We look for the pressure that brings the volume per atom of CaTiO3 (cubic perovskite) to 11.26 Å³ (tolerance 0.02 Å³), using PBEsol in VASP. Runs are possible only at 0, 1.5, 3 and 6 GPa.

The first run, at 0 GPa, gives 11.36 Å³. With the value too high, the search turns to 1.5 GPa, because pressure lowers the volume per atom. The run gives 11.27 Å³. This lies within the tolerance, so the search ends after two runs.